# Selecting one of the point defects in crystals that contain carbon by its change in volume per atom

Calculations with PBE in ABINIT 10.8.3 are run on 10 point defects in crystals that contain carbon, one after the other, until one has a change in volume per atom of -11.184 % within 0.500 %. Earlier calculations give the distance to the site's neighbours for each candidate. These values are listed below.

| candidate | crystal structure | defect | mean distance to neighbours (Å) |
|---|---|---|---|
| TaNbC2 | P-6m2 | 25% O | 2.1849 |
| Al2CS | R3m | P-doped, −3.6% biaxial strain in the (0001) plane, cell of 28 atoms | 2.2732 |
| HfSiC2 | P6_3mc | 25% As, +0.8% biaxial strain in the (0001) plane | 2.4172 |
| WMoC2 | Pmm2 | 25% P | 2.3293 |
| SnC | zinc blende | 25% N | 2.2300 |
| TiC | rock salt | Zr-doped, cell of 32 atoms | 2.2391 |
| Ba3C | P6_3/mcm | 16.7% Zr | 2.0827 |
| Si9GeC2 | P3m1 | 11.1% As | 2.4122 |
| NbC | I4/mmm | 25% S, +1.6% biaxial strain in the (001) plane | 2.4907 |
| Ti2CN | R-3m | 25% O | 2.1998 |

The choice is guided by earlier results for point defects in crystals that contain carbon. In these, the change in volume per atom is mostly larger where the distance to the site's neighbours is larger.

1. First candidate: Si9GeC2 with 11.1% As. Result: 0.237 %.
2. Too high. Next is SnC with 25% N, whose distance to the site's neighbours is smaller at 2.2300 Å. The result is 1.432 %.
3. This goes against the rule of thumb: SnC with 25% N moved the value away from the target. So the distance to the site's neighbours alone does not decide it. We continue. To bring the value down, a crystal with a smaller distance to the site's neighbours is chosen. This is TaNbC2 with 25% O (2.1849 Å), which gives -0.481 %.
4. The value is above the target, so we pick a smaller distance to the site's neighbours. Ba3C with 16.7% Zr has 2.0827 Å and gives -11.384 %.

This meets the target of -11.184 %. The search ends here.